The volume per atom of HC2 (P2_1/c) as we varied the pressure

What we set out to find was the pressure that brought the volume per atom of HC2 (P2_1/c) to 8.4 Å³ within 0.1 Å³, using r2SCAN+D3(BJ) calculations in the unnamed code. Only the settings 0, 2, 4 and 6 GPa are admissible for the calculations.

The first run, at 6 GPa, gave 7.7 Å³. At this point the value was too low. We knew that pressure lowers the volume per atom, so we moved to 2 GPa, which gave 8.5 Å³. That landed within the tolerance, which ended the search. Interpolated between the runs, the exact value of 8.4 Å³ sat at about 2.50 GPa.